Which strain along [100] under uniaxial stress gives Fe3NiP4 (Pm) a mean nearest-neighbour distance of 2.209 Å, within 0.001 Å? This is found by calculation, with PBEsol in VASP. The available settings are -1.5, 0, +1.5 and +3 %, and no others.

Starting at 0 %, the value comes out at 2.198 Å. The value so far is too low. Since stretching a crystal usually moves its atoms apart, the next setting is +3 %, on the side this points to. It gives 2.210 Å. That is within the tolerance, so the search ends here.